**Which of the point defects in crystals that contain scandium has the defect formation energy we need**

The question was which of these 13 point defects in crystals that contain scandium reaches a defect formation energy of 5.147 eV, give or take 0.200 eV. I worked through them one by one with MACE-MPA-0 in MACE 0.3.16.

I already had the outward shift of the neighbours of every candidate from previous calculations, listed below.

| candidate | crystal structure | defect | mean outward shift of neighbours (Å) |
|---|---|---|---|
| YSc5N6 | P-3m1 | N vacancy (site 2 of 3), cell of 35 atoms | 0.144 |
| ScTaZnRe | F-43m | Sc-on-Re antisite, cell of 32 atoms | 0.105 |
| ScTiN2 | R-3m | Ti-on-Sc antisite, cell of 28 atoms | −0.039 |
| ScInTe2 | R3m | In vacancy, cell of 27 atoms | 0.004 |
| Sc2Al3InN6 | Amm2 | N vacancy (site 2 of 6), cell of 23 atoms | 0.005 |
| ScInCu2O4 | P-3m1 | In vacancy, cell of 31 atoms | 0.172 |
| ScInPt | P-62m | In-on-Sc antisite, cell of 27 atoms | 0.024 |
| Y2ScInN4 | I4/mmm | In vacancy, cell of 31 atoms | 0.132 |
| Y2ScAlN4 | R-3m | Al-on-Sc antisite, cell of 32 atoms | −0.051 |
| ScGeSbTe4 | – | Te-on-Sc antisite, sheet, cell of 28 atoms | −0.120 |
| ScAgS2 | R3m | S vacancy (4-fold site), cell of 27 atoms | −0.314 |
| Sc2AsPO8 | I-4m2 | P-on-As antisite, cell of 48 atoms | −0.152 |
| Sc2Si2O7 | C2/m | Sc vacancy, cell of 32 atoms | 0.380 |

From what we already know about point defects in crystals that contain scandium, a higher defect formation energy usually comes with a larger outward shift of the neighbours. That guided the next pick.

The first candidate was the Sc vacancy in Sc2Si2O7. Its defect formation energy is 13.389 eV. The result exceeded the target, and a candidate with a smaller outward shift of the neighbours was chosen, the N vacancy in Sc2Al3InN6 at 0.005 Å. This gave 1.388 eV. Following a straight line through the last two results, the target lies at an outward shift of the neighbours of about 0.122 Å. The nearest crystal left is the In vacancy in Y2ScInN4 (0.132 Å), and its result was 3.164 eV. Too low. Next I took the In vacancy in ScInCu2O4, whose outward shift of the neighbours is larger (0.172 Å), and got 5.203 eV. That makes this the crystal I was after, matching 5.147 eV closely enough.